# Finding the strain along [0001] under uniaxial stress that sets the minimum direct gap of SiO2 (P6_3/mmc)

We look for the strain along [0001] under uniaxial stress that brings the minimum direct gap of SiO2 (P6_3/mmc) to 7.07 eV. A deviation of 0.01 eV is allowed. The method is HSE06@PBE, in GPAW 26.7.0. Before these calculations, the structures were relaxed with PBEsol. Runs are possible only at -0.8, 0, +0.8 and +1.6 %.

The calculation at 0 % comes first. It gives 7.17 eV. This is above the target. With only one run, the direction is unclear. So we also run at -0.8 %. The result is 7.18 eV.

The last step went the wrong way. The next run is at +0.8 %, on the other side. It gives 7.13 eV. The direction was right, but the step was too short. So we go on to +1.6 %. The result is 7.08 eV. The result is close enough to 7.07 eV. The search ends after four runs.